To find the biaxial strain in the (001) plane at which YRe2SiC (Cmcm) attains an in-plane stress of -3.21 GPa, within 0.60 GPa, we performed a series of PBE calculations with VASP. Since runs are possible only at -2, -1, +1 and +2 %, the answer is restricted to these values.

We began at +2 %, where the calculation yields 5.43 GPa. It is known that more stretching needs more tensile stress. As the current result was too high, this pointed to +1 % as the next setting, and the run there gave 2.91 GPa.

Drawing a straight line through the last two points suggests that the target is reached at roughly -1.4 %. At the nearest available setting, -1 %, the calculation yields -3.41 GPa. This is close enough to the target of -3.21 GPa to fall within the tolerance, which ended the search.